We ask at which pressure the minimum direct gap of AlAgO2 (P6_3/mmc) reaches 2.772 eV within 0.009 eV, and answer this with PBEsol calculations in SIESTA 5.4.2. We compute this quantity only at 0, 2, 4 and 8 GPa.

The search begins at 0 GPa, which yields 2.590 eV. The search starts at one end of the range, where the value turns out too low. The remaining settings all lie on one side, and the run with 2 GPa returns 2.641 eV. Drawing a straight line through the two latest results places the target at about 7.1 GPa. At the nearest setting, 8 GPa, we find 2.772 eV. With this value inside the tolerance around the target of 2.772 eV, the search concludes.